We seek the share of Sb replaced by As at which GaAlSb2 (P-4m2) has a density of 4.63 g/cm³, to within 0.02 g/cm³, and determine it with PBE calculations in VASP. Only a discrete set of settings can be examined here, namely 0, 25, 50, 75 and 100 %.

The search starts at 0 %, where the calculation gives 4.69 g/cm³. The first run used a setting at one end of the available range, and its value came out too high. Only the settings on one side of it therefore remain, and the next is 50 %, which gives 4.56 g/cm³. By a linear estimate from the two latest runs the target lies at about 23 %, so the next run is made at 25 %, the nearest setting available. It gives 4.63 g/cm³. This is close enough to the target, and no further run is needed.